# Dependence of the mean nearest-neighbour distance of VCrMo2N4 (P-6m2) on the shear strain between [11-20] and [0001]

Calculations with PBEsol, performed in VASP 6.6.1, are used to find the shear strain between [11-20] and [0001] at which VCrMo2N4 (P-6m2) has a mean nearest-neighbour distance of 2.0294 Å, allowing a deviation of 0.0020 Å. Calculations are available only at the settings 0, +1.8, +3.6 and +5.4 %.

At +1.8 %, the first calculation yields 2.0438 Å.

This is too high. A single run does not show which way the setting should move, so a second run is made at +5.4 %. It gives 2.0120 Å.

A straight line fitted to the previous two runs crosses the target at about +3.4 %. The next calculation uses the closest available setting, +3.6 %, and yields 2.0280 Å.

Since this value is within the tolerance of the target value, no further runs are needed.

For reference, the runs described above are given below in the order in which they were made.

\begin{tabular}{lr}
\hline
strain (\%) & mean nearest-neighbour distance (Å) \\
\hline
1.8 & 2.0438 \\
5.4 & 2.0120 \\
3.6 & 2.0280 \\
\hline
\end{tabular}